Finding the biaxial strain in the (110) plane that gives ZnO2 (Pa-3) a desired minimum direct gap

Suppose we need the minimum direct gap of ZnO2 (Pa-3) to be 5.735 eV, within 0.005 eV. Calculations with G0W0@HSE06 in VASP tell us which biaxial strain in the (110) plane achieves this. The geometries used here come from an earlier relaxation with r2SCAN. Calculations are available only at the following settings: -0.5, 0, +0.5 and +1 %.

The search opens with a run at +1 %, which gives 5.655 eV.

The opening run was placed at the edge of the range of settings. Its result fell short of the target, which leaves only the settings on one side to explore. Moving to +0.5 % gives 5.696 eV.

Following a straight line through the previous two results leads to about +0.02 %, so the next run is at 0 %. It gives 5.735 eV.

With that, the target is met within the tolerance, and the search ends.